Which of 15 crystals that contain cobalt has a mean nearest-neighbour distance of 2.3853 Å, within 0.0200 Å? We calculate the mean nearest-neighbour distance with MACE-MPA-0 in MACE, one candidate at a time.

We know the mean atomic mass of all candidates in advance, as the table below shows.

```
candidate    structure  mean atomic mass (u)
FeCo3             Pmm2                 58.16
Co3Pt             Cmmm                 92.97
Fe2CoPd           P3m1                 69.26
CoCuPd           P-3m1                 76.30
AlGaCo2         P4/mmm                 53.64
ZrCoP2          P4/nmm                 53.03
FeCoNi2          F-43m                 58.04
Co3PdGe4          C2/m                 71.72
Fe5CoNi2B8          Pm                 33.88
Co3Cu2Pd          P3m1                 68.39
Mn2Co21B6        Fm-3m                 48.70
Al2CoPtMo12       Fm-3                 91.21
TiBeCo2        Heusler                 43.69
SrMnCoAs2        I-4m2                 70.27
Fe5Co2Pd3       P4/mmm                 71.64
```

Among crystals that contain cobalt, a higher mean atomic mass mostly goes with a larger mean nearest-neighbour distance, as earlier results show. The search uses this relation to choose its candidates.

For Fe5Co2Pd3, our first candidate, the calculation yields 2.5574 Å. We are above the target and move to AlGaCo2, whose mean atomic mass of 53.64 u is lower. This gives 2.4809 Å. Since the result exceeds the target, the next candidate has a lower mean atomic mass. We take TiBeCo2 (43.69 u) and find 2.4209 Å. From a linear estimate through the last two points, the target requires a mean atomic mass near 37.79 u. The nearest remaining candidate is Fe5CoNi2B8, at 33.88 u, which gives 1.9572 Å. This search does not reach its target of 2.3853 Å. After four runs, the results and the guiding rule confine the mean atomic mass of the wanted crystal to values between 33.88 u and 43.69 u, a range that no untried candidate occupies. The value nearest to it is 2.4209 Å, obtained for TiBeCo2.